We look for a crystal with a maximum zone-centre phonon frequency without LO shift of 467.7 cm⁻¹, give or take 20.0 cm⁻¹, among 12 crystals of three elements. Each candidate is calculated in turn with WC in SIESTA.

For each candidate, the volume per atom from earlier calculations is listed here.

```
candidate  structure  volume per atom (Å³)
MoSO          P4/nmm                 13.60
MgPbS2           R3m                 28.47
KTiS2          P-3m1                 20.02
TaAlO4          Cmmm                 10.35
CsCu2F3         Cmcm                 16.37
MgAlSi        P4/nmm                 18.07
Li2AgF3     P6_3/mcm                 10.75
MgCdS2           R3m                 24.11
Cs2BrF       Heusler                 31.55
MgCuS2          C2/m                 17.03
MgZnSe2       Pmn2_1                 24.81
W2MoSe9         Cmmm                 32.13
```

In crystals of three elements, as earlier results show, the maximum zone-centre phonon frequency without LO shift mostly decreases as the volume per atom becomes larger. This served as our guide in the search.

First we calculate MgCuS2 and obtain 322.5 cm⁻¹.

To bring the value up, we take Li2AgF3, which has a smaller volume per atom (10.75 Å³). This gives 534.4 cm⁻¹.

A linear estimate from the last two results gives a volume per atom of about 12.73 Å³. The closest remaining candidate is MoSO, at 13.60 Å³. It gives 714.2 cm⁻¹.

The result for MoSO moved away from the target, against the rule of thumb, so the volume per atom is not all that counts. We continue the search. Since the value is too high, the next choice is CsCu2F3, with a larger volume per atom of 16.37 Å³. Its result is 468.4 cm⁻¹.

This is within the tolerance of the target value, so this crystal is the one we wanted and no further candidates need to be checked.